To find a crystal with an electron affinity of 4.388 eV (tolerance 0.060 eV) among 10 single layers, we calculated candidates individually with PBEsol in CP2K.

Values of the band gap from earlier calculations are available for all candidates and are collected in the table below.

```
candidate	band gap (eV)
Bi2Te2S	0.904
Sn2Se3S	0.656
ZrHf4SnS12	0.694
Sn3Se2S4	0.933
Zr2Hf2Se3S5	0.614
TiTeSe	0.000
Bi6Te6SeS2	0.875
GaS	2.482
HgI2	1.840
W2MoS6	1.856
```

Guided by earlier results for single layers, candidates were chosen on the basis that a larger band gap mostly goes with a smaller electron affinity among them.

1. For GaS, the first candidate, the calculated electron affinity is 3.880 eV.
2. Being too low, the value calls for a smaller band gap. For W2MoS6, with 1.856 eV, the result is 3.965 eV.
3. The result falls short of the target. Moving to a smaller band gap, we calculated HgI2 (1.840 eV) and obtained 4.260 eV.
4. Next, Bi2Te2S was chosen for its smaller band gap of 0.904 eV, since the previous value was too low. It yields 4.382 eV.

This crystal is therefore the one sought, and the search ended after four runs.